Among 13 crystals that contain silver, a crystal with a minimum optical phonon frequency of 93 cm⁻¹, within 3 cm⁻¹, is sought. The candidates are calculated individually with r2SCAN in GPAW. Earlier calculations provide the volume per atom for every candidate, as given in the following table.

| candidate | volume per atom (Å³) |
|---|---|
| CuAgSe (Cmcm) | 20.15 |
| TaAg (P4/nmm) | 17.74 |
| CdAg2SiS4 (I-42m) | 22.34 |
| LiAlAg2 (P4/mmm) | 15.60 |
| Ag3SBr (R3) | 22.45 |
| ZrAg (P4/nmm) | 19.99 |
| LiAg2Ge (Heusler) | 16.17 |
| LiInAg2 (Heusler) | 17.75 |
| LiMgAgSn (F-43m) | 18.70 |
| ZnAg2SiS4 (I-4) | 20.81 |
| AlCd2AgTe4 (I-42m) | 32.76 |
| BaAgBi (P6_3/mmc) | 33.63 |
| Na2AgI3 (P-3m1) | 32.04 |

The selection is guided by a trend seen in earlier results for crystals that contain silver: those with a larger volume per atom tend to have a lower minimum optical phonon frequency.

The search starts with Na2AgI3, and the result is 38 cm⁻¹.

The last value being too low, Ag3SBr follows, with a smaller volume per atom of 22.45 Å³. It returns 48 cm⁻¹.

The value lies below the target. Moving to a smaller volume per atom, the next choice is LiAlAg2 (volume per atom: 15.60 Å³), with the result 91 cm⁻¹.

Since the value is sufficiently close to the target of 93 cm⁻¹, this is the crystal that was being looked for. The search required three runs.